Our search covers 8 crystals of three elements. The target is a mean nearest-neighbour distance of 2.22 Å with a tolerance of 0.02 Å. Each step is one calculation with PBE in CP2K. The mean atomic mass is already known for every candidate. It is listed below.

```
candidate              mean atomic mass (u)
Zr4C3N (R-3m)                          51.9
LaPtBi (half-Heusler)                 181.0
WMoN2 (Cm)                             77.0
Nb2Se8I (I422)                         85.9
YNbO4 (P2_1)                           41.0
NiIr2Si6 (P-3m1)                       68.0
Hf2W3Si10 (C2/m)                       79.3
ZrSeO (P2_13)                          62.1
```

Earlier results for crystals of three elements show that those with a higher mean atomic mass mostly have a larger mean nearest-neighbour distance. We use this to guide the choice.

The first candidate is Hf2W3Si10, which gives 2.63 Å. That is too high, so next we pick a crystal with a lower mean atomic mass: Zr4C3N, at 51.9 u. It gives 2.31 Å. A linear estimate from the last two results points to a mean atomic mass of about 44.2 u. Among the remaining crystals, YNbO4 is closest at 41.0 u, and it yields 2.02 Å. No crystal turned up this time. Taken together, the results and the search rule point to a mean atomic mass between 41.0 u and 51.9 u. Yet every candidate still untried lies outside that interval. So the search closes here, and the best result remains that of Zr4C3N, with 2.31 Å.